We look for a density of 12.19 g/cm³, to within 0.40 g/cm³, among 14 crystals with the cubic Laves structure, calculating the candidates one by one with r2SCAN in the unnamed code.

For every candidate we already know the mean atomic mass, given in the following table.

| candidate | mean atomic mass (u) |
|---|---|
| CaPt2 | 143.4 |
| SrIr2 | 157.4 |
| LaPt2 | 176.4 |
| NaAs2 | 57.6 |
| ScNi2 | 54.1 |
| NbMo2 | 94.9 |
| Ir2W | 189.4 |
| NaIn2 | 84.2 |
| NbCo2 | 70.3 |
| HfNi2 | 98.6 |
| NaBi2 | 147.0 |
| Cu2Pt | 107.4 |
| LaRh2 | 114.9 |
| DyAl2 | 72.2 |

For crystals with the cubic Laves structure, earlier results suggest that the density is mostly higher where the mean atomic mass is higher. We let this guide the search.

For the first candidate, NaAs2, the calculation gives 4.45 g/cm³. To bring the result up, we choose CaPt2, whose mean atomic mass is higher at 143.4 u. The calculation gives 12.75 g/cm³. To bring the result down, we choose Cu2Pt, whose mean atomic mass is lower at 107.4 u. The calculation gives 14.15 g/cm³. The result for Cu2Pt moved away from the target, against the rule of thumb, so the mean atomic mass is not all that counts. We carry on with the search. To bring the result down, we choose NaIn2, whose mean atomic mass is lower at 84.2 u. The calculation gives 5.12 g/cm³. Drawing a straight line through the last two points, we expect the target at a mean atomic mass of roughly 102.4 u. HfNi2, with 98.6 u, is nearest among those left. Its result is 12.15 g/cm³. So this is the crystal in question, and no further candidates need to be checked.